I want to find, among 16 crystals that contain zinc, one with a formation energy of -1.839 eV/atom, within 0.090 eV/atom. I compute the candidates one after another with SevenNet-l3i5 in SevenNet 0.13.0. Known values of the volume per atom, from earlier calculations, for each candidate:

| candidate | structure | volume per atom (Å³) |
|---|---|---|
| Zn2TeSe | R3m | 26.6 |
| K2ZnF4 | I4/mmm | 16.3 |
| Ca5Zn2O7 | C2/m | 13.0 |
| CaZn4CdO6 | Cm | 14.0 |
| ZnAu2GeSe2S2 | Fmm2 | 23.9 |
| Zn3Se2S | Imm2 | 22.5 |
| ZnHg3S4 | Amm2 | 25.2 |
| Zn4Te2SeS | P4/mmm | 21.4 |
| Zn2PF | P-6m2 | 17.3 |
| MgZnSi2O6 | C2/c | 11.4 |
| RbZnCO3F | P-6m2 | 14.0 |
| Zn2Pb3Se2S3 | R3m | 30.3 |
| Sc2Zn3O6 | R3m | 12.6 |
| Zn2SiO4 | Pbam | 9.5 |
| Zn2PCl | P-6m2 | 21.4 |
| MgZnCu | Imma | 15.4 |

I guide the choice by a trend seen in earlier results for crystals that contain zinc: those with a larger volume per atom mostly have a higher formation energy.

My first calculation is for Zn2PF. It gives -0.847 eV/atom. The value is above the target. I move to Zn2SiO4, whose volume per atom is smaller (9.5 Å³), and obtain -1.850 eV/atom. This crystal is the one I was looking for, so the search ends here.